ZnCdTe2 (R3m): search over biaxial strain in the (0001) plane for a target volume per atom

The question was at which biaxial strain in the (0001) plane the volume per atom of ZnCdTe2 (R3m) came to 30.993 Å³, within 0.040 Å³. This was answered by PBEsol calculations in SIESTA. Runs were possible only at -2.25, -1.5, -0.75 and 0 %.

The first run, at 0 %, gave 31.547 Å³. So far the result was too high. It is known that stretching a crystal usually gives it more volume. On that basis -1.5 % was chosen next. It gave 30.986 Å³. With 30.986 Å³ at -1.5 %, the target was met. Search complete after two runs. Interpolating between runs, exactly 30.993 Å³ would have been reached at about -1.481 %.